## Screening crystals of space group Pmmm for a specified density of states near the Fermi level

This record addresses the following question: which of 11 crystals of space group Pmmm has a density of states near the Fermi level of 0.429 states/eV per atom, within 0.010 states/eV per atom? The density of states near the Fermi level is calculated for one candidate at a time with r2SCAN in VASP. The geometries used here were obtained from an earlier relaxation with PBE. For every candidate, the mean atomic mass is available in advance, as shown here.

```
candidate,mean atomic mass (u)
Mn2Al4NiAg,48.05
Mn2Al4NiHg,59.64
Ta3Al5,84.72
FeNiPdPt,104.01
CuPt3,162.20
BaSrHfNbO6,59.23
ScTaB4,44.86
MgMn2Al4Ni,37.60
ScNbH2,34.97
ZnCuSO,44.25
Zr2TaNbSi4,71.08
```

The search draws on a tendency seen in earlier results for crystals of space group Pmmm, where those with a higher mean atomic mass mostly also have a higher density of states near the Fermi level.

1. For MgMn2Al4Ni, the first crystal calculated, the density of states near the Fermi level is 0.414 states/eV per atom.
2. Since the result is below target, ZnCuSO is chosen for its higher mean atomic mass of 44.25 u. It gives 0.416 states/eV per atom.
3. This result is too low. A crystal with a higher mean atomic mass is therefore next. This is ScTaB4, with a mean atomic mass of 44.86 u. It gives 0.110 states/eV per atom.
4. ScTaB4 moved the result away from the target, showing that the mean atomic mass is not all that matters. Since the result is below target, Ta3Al5 is chosen for its higher mean atomic mass of 84.72 u. It gives 0.453 states/eV per atom.
5. On a straight line through the last two points, the target corresponds to a mean atomic mass of approximately 81.93 u. The nearest remaining crystal, Zr2TaNbSi4 (71.08 u), gives 0.432 states/eV per atom.

As the result falls within the tolerance, this crystal is the one the search was for.